You want to know which of 16 crystals that contain indium comes to a density of 3.21 g/cm³, give or take 0.10 g/cm³. I work through them one at a time with r2SCAN+D3(BJ) in GPAW. For each candidate, the mean atomic mass is already known. The table gives it.

| candidate | mean atomic mass (u) |
|---|---|
| GaIn5Se6 (Cm) | 93 |
| In2O3 (R-3c) | 56 |
| InTe (R3m) | 121 |
| Li3In (Fm-3m) | 34 |
| GaIn3Sb4 (Amm2) | 113 |
| In2AsP (P3m1) | 84 |
| InCuBr4 (C2/m) | 83 |
| InAs (zinc blende) | 95 |
| In2BiAs (P-4m2) | 128 |
| InS (P6_3/mmc) | 73 |
| GaIn2Te4 (P3m1) | 116 |
| Ga7InSe8 (P3m1) | 77 |
| InAg (CsCl type) | 111 |
| NbInTe2Se2 (P-6m2) | 103 |
| AlGaInAs3 (P3m1) | 73 |
| InSe (C2/m) | 97 |

Among crystals that contain indium, a higher mean atomic mass mostly goes with a higher density, according to earlier results. That guides which candidate I try.

My first calculation is for AlGaInAs3 and gives 4.96 g/cm³.

Too high, so I move to a lower mean atomic mass. Li3In has 34 u and comes out at 3.19 g/cm³.

This lies within the tolerance, so the search ends with this crystal after two runs.